**Finding a crystal with a given band gap among crystals that contain germanium**

We want a crystal with a band gap of 0.52 eV, to within 0.10 eV, from a list of 16 crystals that contain germanium. The calculations, with MGGAC in VASP, go one candidate at a time. These calculations start from structures that had already been relaxed, using HSE06 rather than the method applied here. Each candidate comes with a known mean atomic mass, as listed here.

```
candidate            structure  mean atomic mass (u)
Ge2Bi2Te5                   Cm                 133.5
ZnGeS3                     R-3                  46.8
Ge2Bi2S5                    Cm                  80.4
GeS2                     I-42d                  45.6
Zn4SiGeO8                  I-4                  35.0
ZnGeO3                     R-3                  37.2
PbGeO3        cubic perovskite                  65.6
SrGe2PbO6                Fm-3m                  53.6
ZnAg2GeSe2S2              Fmm2                  72.0
SrGeO3        cubic perovskite                  41.6
MgGe2SeS2               I4/mmm                  52.1
SrGe2PbO6                 R-3m                  53.6
Sc2GeSnO7                   Cm                  35.7
Ag2HgGeSe2S2              Fmm2                  88.9
CdGeP2                   I-42d                  61.7
MgAg2GeSe2S2              Fmm2                  66.8
```

The choice of candidates is guided by what earlier results show for crystals that contain germanium: a higher mean atomic mass usually comes with a smaller band gap. We start with ZnGeS3. Its band gap is 2.04 eV. Too high, so we move to a higher mean atomic mass. The choice is ZnAg2GeSe2S2, whose mean atomic mass is 72.0 u, and its result is 1.04 eV. Following a straight line through the latest pair of results gives a mean atomic mass of about 85.1 u. At 88.9 u, Ag2HgGeSe2S2 is the closest candidate left, and it gives 0.78 eV. To bring the value down toward the target, we take Ge2Bi2Te5, with a higher mean atomic mass of 133.5 u. Its result is 0.58 eV. This result is within the tolerance, and so this crystal is the answer to the search.